For NbMoSn2S8 (Pmm2), the biaxial strain in the (010) plane is sought at which the volume per atom equals 20.608 Å³ within 0.030 Å³. All runs use PBE+D3(BJ) in VASP. Of all possible settings, only 0, +0.75, +1.5 and +2.25 % are covered by calculations.

The search begins at 0 %, with a result of 20.410 Å³.

So far the result is too low, and stretching a crystal usually gives it more volume. The search therefore moves to +0.75 %, which gives 20.608 Å³.

Here the result is close enough to 20.608 Å³ to fall within the tolerance, which ends the search.